Ru (hcp): volume per atom as controlled by biaxial strain in the (0001) plane

The question addressed here is what biaxial strain in the (0001) plane gives Ru (hcp) a volume per atom of 13.523 Å³, to within 0.030 Å³. Each step is a calculation with PBEsol, carried out in the unnamed code. The available settings are limited to 0, +1, +2 and +3 %.

A first calculation at 0 % returns 13.317 Å³. The value so far is too low. Since stretching a crystal usually gives it more volume, the next run used +1 %, which gave 13.507 Å³. This meets the target within the tolerance, and the search finished after two runs.